For WMoSeS3 (P3m1), the pressure giving a lattice parameter c of 11.993 Å (within 0.020 Å) is determined by a series of PBE+D3(BJ) runs in GPAW. Calculations are available for 0, 1, 2 and 3 GPa only.

At 0 GPa, the first run yields 12.262 Å.

The result is too high, and pressure usually shortens the lattice parameters. The next setting is therefore 1 GPa, for which 12.115 Å is obtained.

A straight line through the last two runs reaches the target at about 1.8 GPa. The nearest available setting, 2 GPa, gives 11.998 Å.

With this, the tolerance is satisfied. In total, three runs were made.